The task is to find, among 12 crystals that contain selenium, a crystal whose density of states near the Fermi level is 0.49 states/eV per atom within 0.02 states/eV per atom. Each candidate is calculated in turn with PBEsol, using VASP.

For each candidate the volume per atom has been calculated before, and the values are listed in the table.

| candidate | structure | volume per atom (Å³) |
|---|---|---|
| KInSeO | Pmm2 | 25.55 |
| CoCuTeSe | R3m | 16.79 |
| V2SeO2 | I4_1md | 14.33 |
| Ti5Se4 | I4/m | 17.52 |
| ZrCdSeO2 | P4/mmm | 18.14 |
| InSbSe3 | R3m | 24.26 |
| FeSe3C | R-3c | 16.03 |
| Co3Si2SeS | R3m | 12.77 |
| Ag2SeS | R-3m | 18.52 |
| TiSe | WC type | 16.53 |
| CdSe | rock salt | 22.37 |
| Zn3SnTeSe2S | Pmm2 | 20.76 |

Previous results for crystals that contain selenium suggest that a larger volume per atom generally accompanies a lower density of states near the Fermi level. The choice of candidate is guided by this.

1. The search opens with V2SeO2, which gives 0.83 states/eV per atom.
2. Too high, so a larger volume per atom is wanted. We take Zn3SnTeSe2S (20.76 Å³), which yields 0.21 states/eV per atom.
3. A linear estimate from the last two results points to a volume per atom of roughly 17.86 Å³. Among those not yet tried, ZrCdSeO2 lies nearest with 18.14 Å³, and we obtain 0.23 states/eV per atom.
4. Too low, so a smaller volume per atom is wanted. We take FeSe3C (16.03 Å³), which yields 0.49 states/eV per atom.

With this result we have found the crystal sought, and the search ends.